The question here is which strain along [0001] under uniaxial stress gives GaInN2 (P3m1) a maximum zone-centre phonon frequency without LO shift of 660.80 cm⁻¹, within 1.00 cm⁻¹. It is answered by a series of PET-OMAD-S+D3(BJ) calculations in UPET 0.3.1. Calculations are available only at the settings -1.2, 0, +1.2 and +2.4 %.

A first calculation at 0 % gives a value of 658.19 cm⁻¹. This is too low. A single run does not show which way the setting should move, so a second run is made at -1.2 %. It gives 664.95 cm⁻¹. The search ends without a suitable setting. The target of 660.80 cm⁻¹ falls between the results for the neighbouring settings -1.2 % and 0 %, yet both lie outside the tolerance. The nearest result is that of 0 %, at 658.19 cm⁻¹, and linear interpolation places the target at about -0.5 %.